Calculations with SCAN in VASP 6.6.1 are used to search 12 crystals that contain arsenic for one whose minimum direct gap comes to 2.5 eV, allowing a deviation of 0.1 eV, with one candidate calculated at a time. The crystal structures used in these calculations had previously been relaxed with PBEsol. The search can draw on the mean atomic mass, known for every candidate and set out in the table below.

<table>
<tr><th>candidate</th><th>mean atomic mass (u)</th></tr>
<tr><td>K4NiPdAs4 (C2/m)</td><td>62.12</td></tr>
<tr><td>Ga3AsP2 (I-4m2)</td><td>57.67</td></tr>
<tr><td>Al2GaIn2As5 (Cm)</td><td>72.79</td></tr>
<tr><td>AlGaInAs3 (Pmm2)</td><td>72.72</td></tr>
<tr><td>Al2SbAs (P3m1)</td><td>62.66</td></tr>
<tr><td>AlIn5As6 (Cm)</td><td>87.55</td></tr>
<tr><td>Li3AsO4 (Pmn2_1)</td><td>19.97</td></tr>
<tr><td>AlGa2InAs4 (Pm)</td><td>72.62</td></tr>
<tr><td>PbAsO3 (Fm-3m)</td><td>66.02</td></tr>
<tr><td>Al3SbAs2 (P3m1)</td><td>58.76</td></tr>
<tr><td>Al3AsPN (Imm2)</td><td>33.47</td></tr>
<tr><td>LaIn2AsO6 (P-3m1)</td><td>53.95</td></tr>
</table>

The choice of candidates is guided by earlier results for crystals that contain arsenic, in which the minimum direct gap is mostly smaller where the mean atomic mass is higher.

1. The first candidate is AlGaInAs3, and its minimum direct gap is calculated to be 0.7 eV.
2. Since this is too low, a crystal with a lower mean atomic mass is taken next: LaIn2AsO6, with a mean atomic mass of 53.95 u, which gives 2.5 eV.

This is accordingly the crystal that the search set out to find.